Finding the pressure that gives BaSnN3 (cubic perovskite) a wanted mean nearest-neighbour distance

Question: at what pressure is the mean nearest-neighbour distance of BaSnN3 (cubic perovskite) equal to 2.271 Å, within 0.002 Å? Method: r2SCAN calculations with VASP. Only the settings 0, 1.5, 3 and 6 GPa are available for runs.

We start at 1.5 GPa and get 2.297 Å.
So far the result is too high. We know that pressure usually brings the atoms closer together, so we move to 6 GPa and get 2.272 Å.
This is within the tolerance, so the search stops here.